**Screening crystals that contain rhenium for a target formation energy**

This search looks among 14 crystals that contain rhenium for one whose formation energy is -2.087 eV/atom within 0.100 eV/atom, calculating candidates one by one with PBE+U in VASP. The table below gives the known mean atomic mass of each candidate.

```json
[
  {"candidate": "Eu2Re15Ge2", "structure": "R-3m", "mean atomic mass (u)": 170.6},
  {"candidate": "RbVReO6", "structure": "Ima2", "mean atomic mass (u)": 46.5},
  {"candidate": "Eu3ReB7", "structure": "Cmcm", "mean atomic mass (u)": 65.3},
  {"candidate": "Gd5Re2C7", "structure": "Cmmm", "mean atomic mass (u)": 88.8},
  {"candidate": "Co2Re6PbO18", "structure": "R-3m", "mean atomic mass (u)": 64.1},
  {"candidate": "GdRe4P12", "structure": "Im-3", "mean atomic mass (u)": 74.9},
  {"candidate": "V2OsReO8", "structure": "P2_1/m", "mean atomic mass (u)": 50.5},
  {"candidate": "MnReO5", "structure": "Pnma", "mean atomic mass (u)": 45.9},
  {"candidate": "Gd3ReC7", "structure": "Cmcm", "mean atomic mass (u)": 67.5},
  {"candidate": "GdRe2B2", "structure": "Fddd", "mean atomic mass (u)": 110.3},
  {"candidate": "Ca3CoRe2O9", "structure": "Cmcm", "mean atomic mass (u)": 46.4},
  {"candidate": "Ba2FeReO6", "structure": "I4/mmm", "mean atomic mass (u)": 61.3},
  {"candidate": "RbNiRe2O8", "structure": "P-3", "mean atomic mass (u)": 53.7},
  {"candidate": "Sr3V2ReO9", "structure": "C2", "mean atomic mass (u)": 46.3}
]
```

Previous results for crystals that contain rhenium suggest that their formation energy mostly rises with the mean atomic mass, being higher where the mean atomic mass is higher. This relation guided which candidates were tried.

The first candidate is RbVReO6, whose formation energy comes out as -2.289 eV/atom. Since the result lies below the target, we turn to a crystal with a higher mean atomic mass, namely V2OsReO8 (50.5 u), which yields -2.080 eV/atom. Since this result lies within the tolerance, the crystal is the one sought, and no further candidates were needed.